Calculations with rev-vdW-DF2 in VASP show at which strain along [001] under uniaxial stress the volume per atom of Hg2MoO4 (C2/c) comes to 16.562 Å³, within 0.006 Å³. The calculations can be done at 0, +0.8, +1.6 and +2.4 % only.

At 0 %, the first run yields 16.521 Å³. The current result is too low. Because stretching a crystal usually gives it more volume, the search turned to +1.6 %, which gave 16.598 Å³. The last two runs define a straight line. It meets the target near +0.85 %. The nearest setting we can use is +0.8 %, which gives 16.559 Å³. The value falls within the tolerance. The search took three runs in all.